Target: formation energy equal to −0.80 eV/atom within 0.10 eV/atom, among 10 crystals that contain strontium. Method r2SCAN, code unnamed, one candidate per run. The table lists the volume per atom for each candidate, from previous calculations.

<table>
<tr><th>candidate</th><th>structure</th><th>volume per atom (Å³)</th></tr>
<tr><td>BaSrGe2O6</td><td>P4/mmm</td><td>11.50</td></tr>
<tr><td>Sr4MnCuO6</td><td>C2/m</td><td>14.64</td></tr>
<tr><td>SrMg2ZnIn</td><td>I4mm</td><td>26.02</td></tr>
<tr><td>Sr2SnBiP2</td><td>P4mm</td><td>29.63</td></tr>
<tr><td>Ba3SrNb2O9</td><td>P-3m1</td><td>15.67</td></tr>
<tr><td>SrCuGe3</td><td>I4mm</td><td>19.95</td></tr>
<tr><td>SrCaMg2O8</td><td>P-1</td><td>11.51</td></tr>
<tr><td>Sr2CaMgCu4P4</td><td>C2/m</td><td>18.70</td></tr>
<tr><td>Sr2HfPbO6</td><td>Fm-3m</td><td>14.49</td></tr>
<tr><td>Sr2Ti2P2OF2</td><td>I4/mmm</td><td>17.02</td></tr>
</table>

For crystals that contain strontium, previous results show a trend: larger volume per atom, mostly higher formation energy. The choice of candidates follows it. The calculated formation energy of Sr4MnCuO6, the first candidate, is −2.49 eV/atom. Too low. Moving to a larger volume per atom, I ran SrMg2ZnIn (volume per atom 26.02 Å³) and got −0.27 eV/atom. Too high. Moving to a smaller volume per atom, I ran Sr2CaMgCu4P4 (volume per atom 18.70 Å³) and got −0.84 eV/atom. That is close enough to −0.80 eV/atom to be within the tolerance, so this crystal is the one sought.